We look for the crystal among 9 crystals of space group P3m1 whose elastic constant C13 is 91.27 GPa, within 4.00 GPa, and calculate the elastic constant C13 of one candidate at a time with HSE06 in the unnamed code. For each candidate, earlier calculations already provide the formation energy. The following table summarises these values.

| candidate | formation energy (eV/atom) |
|---|---|
| ZrCdN2 | -0.80 |
| InNiAuSn | -0.22 |
| MgTiN2 | -1.30 |
| AgGaS2 | -0.48 |
| MgHfN2 | -1.43 |
| Rb2KTa2NbO9 | -2.62 |
| Ta2NbSiC4 | -0.03 |
| MgZrN2 | -1.39 |
| HfTa2SiC4 | -0.06 |

The search draws on a trend among crystals of space group P3m1: in earlier results, those with a higher formation energy mostly show a higher elastic constant C13.

For the first candidate, MgZrN2, the calculation gives 74.78 GPa. To raise the result, the next candidate is ZrCdN2, whose formation energy of -0.80 eV/atom is higher. It gives 92.50 GPa. This crystal fits the target of 91.27 GPa, and the search concludes after two runs in total.